We search for the pressure at which the mean nearest-neighbour distance of TiTaRu2 (P4/mmm) reaches 2.6522 Å within 0.0010 Å, computing each run with PBEsol in Quantum ESPRESSO. We restrict the calculations to the settings 0, 2, 4 and 8 GPa, since the setup admits no others.

We start at 0 GPa and obtain 2.6597 Å. So far the value is too high. We know that pressure usually brings the atoms closer together. The next run therefore uses 4 GPa and returns 2.6451 Å. From a linear estimate through the last two points, the target lies at about 2.1 GPa. At the nearest setting, 2 GPa, we find 2.6522 Å. That meets the tolerance, so no further run is needed.